We want the biaxial strain in the (001) plane at which Ge3SnTeSe3 (Pm) has a density of 5.72 g/cm³, to within 0.01 g/cm³. The runs below use rev-vdW-DF2 in VASP. Only the settings -1.2, 0, +1.2 and +2.4 % can be used here, so any value in between has to be judged from these runs.

The first run, at 0 %, gives 5.62 g/cm³.
The current value is too low, and stretching a crystal usually lowers its density. This points to -1.2 % as the next setting. The run gives 5.72 g/cm³.
That result is close enough to the target, and the search ends.